From 12 crystals that contain silicon, a crystal is to be identified whose band gap is 1.8 eV, within 0.2 eV. The band gap is obtained one candidate at a time from revPBE calculations in Quantum ESPRESSO 7.5. The crystal structures had been relaxed with PBEsol before these calculations. For each candidate, the already known mean atomic mass is listed below.

| candidate | structure | mean atomic mass (u) |
|---|---|---|
| HfSiC2 | P3m1 | 58 |
| SiGeCO6 | P2 | 23 |
| CaLiSiHO4 | P2_1 | 18 |
| Ge2SiN4 | spinel | 33 |
| CoIrSi2 | P2_1 | 77 |
| La2Ni4Si3Ge | Amm2 | 67 |
| SiGe7 | P3m1 | 67 |
| NiPdSi2 | P2_1/m | 55 |
| Si3GeC2 | I-4m2 | 30 |
| Si7Sn | Cm | 39 |
| Zr2TiTaSi4 | Pmm2 | 65 |
| Si21GeSn2 | Cm | 37 |

Among crystals that contain silicon, the band gap has in earlier results mostly fallen as the mean atomic mass rises, and the search is guided accordingly. The first crystal calculated is La2Ni4Si3Ge, with a result of 0.0 eV. As the value falls short of the target, the next candidate should have a lower mean atomic mass. This is NiPdSi2, at 55 u, which gives 0.0 eV. The result lies below the target. The next choice is therefore Si21GeSn2, whose mean atomic mass of 37 u is lower. Its result is 0.3 eV. The value is too low. Taking SiGeCO6 next, whose mean atomic mass is 23 u and thus lower, gives 4.6 eV. A straight line through the last two results puts the target at a mean atomic mass of about 32 u. Of the crystals left, Ge2SiN4 comes nearest, with 33 u. It gives 1.9 eV. This crystal therefore satisfies the condition, and the search ends after five runs.